**Finding the pressure at which C (graphite) reaches a chosen density**

The aim is a density of 2.16 g/cm³ for C (graphite), within 0.02 g/cm³, by changing the pressure. Each setting was calculated with PBE+D3(BJ), using the unnamed code. Since the calculations can only be done at -1, 0, 0.3, 0.7, 1.5, 3, 5, 7.5 and 10 GPa, the question really comes down to which of these settings gets closest.

At 7.5 GPa, the starting point, the result is 2.55 g/cm³.

The current result is too high, and pressure raises the density. Putting those two together, the next setting to try was 1.5 GPa. It gave 2.34 g/cm³.

A linear estimate from the last two runs suggests -3.64 GPa. I ran the nearest available setting, -1 GPa, and got 2.17 g/cm³.

This is close enough to the target of 2.16 g/cm³, and the search ends after three runs.